Which of 10 crystals of three elements has a transverse speed of sound of 3.58 km/s, within 0.08 km/s? Transverse speed of sound is calculated for one candidate at a time with r2SCAN in the unnamed code. Values of the volume per atom, known from earlier calculations, are:

\begin{tabular}{lrr}
\hline
candidate & structure & volume per atom (Å³) \\
\hline
AlGa2Sb3 & I-4m2 & 29.1 \\
Ni2CuSn3 & R-3c & 17.4 \\
MnFePt6 & Fm-3m & 14.8 \\
Ge2SnN4 & I-42d & 12.4 \\
Zn3HgSe4 & Cm & 24.3 \\
TiZnO3 & Pna2\_1 & 10.0 \\
TaMo2N3 & P-62m & 10.3 \\
ZnHg2Te3 & Imm2 & 33.0 \\
TaWMo2 & Heusler & 16.2 \\
HfTiN2 & Pmmn & 10.7 \\
\hline
\end{tabular}

Among crystals of three elements, a larger volume per atom has mostly gone with a lower transverse speed of sound in earlier results, and the search uses this.

Candidate 1: AlGa2Sb3, result 2.59 km/s.

This is too low, so a crystal with a smaller volume per atom is next: Ni2CuSn3, with 17.4 Å³. It gives 2.39 km/s.

With Ni2CuSn3, the search moved away from the target, showing that volume per atom is not all that counts. Since the value is below the target, TiZnO3 is chosen for its smaller volume per atom (10.0 Å³). Result: 3.92 km/s.

Fitting a straight line to the last two points gives a volume per atom of about 11.6 Å³. Ge2SnN4, at 12.4 Å³, is the nearest match left. It yields 3.63 km/s.

Search complete: this crystal meets 3.58 km/s.